## Finding a target density among crystals that contain iron

We search 17 crystals that contain iron for one whose density equals 10.871 g/cm³ within 0.300 g/cm³. Each candidate in turn gets a calculation with PBEsol in VASP 6.6.1. The following table shows the mean atomic mass, known in advance for every candidate.

| candidate | structure | mean atomic mass (u) |
|---|---|---|
| MnFe2 | C2/m | 55.5 |
| MnFe3 | Pmm2 | 55.6 |
| Fe2Pb | P6_3/mmc | 106.3 |
| K2FeO3 | Cmcm | 30.3 |
| In2Fe9GeC3 | P-3m1 | 56.1 |
| GaFeO3 | R-3 | 34.7 |
| Fe4Co2NiPt | Cmmm | 74.4 |
| Fe2Ni5Pt | Pmm2 | 75.0 |
| Mn3Zn4Fe | P4/mmm | 60.3 |
| Li2FeO3 | C2/m | 19.6 |
| MnFe3NiPt | Pm | 79.4 |
| CdFe2Co4Si | R-3m | 61.0 |
| Fe2CoCu | I4/mmm | 58.5 |
| MnFe2Ni2Pt3 | Pmm2 | 108.7 |
| Fe7Ni | P-6m2 | 56.2 |
| Mn2Fe2Ni11Pd | Amm2 | 60.9 |
| FeNiAsBr | P3m1 | 67.3 |

To choose among the candidates, the search uses what earlier results show for crystals that contain iron, namely that a higher mean atomic mass mostly comes with a higher density.

Starting with Li2FeO3, we find a density of 4.091 g/cm³. The result lies below the target. We therefore turn to Fe2Ni5Pt, whose mean atomic mass of 75.0 u is higher, and obtain 11.043 g/cm³. The crystal thus fulfils the condition, and the search ends after two runs.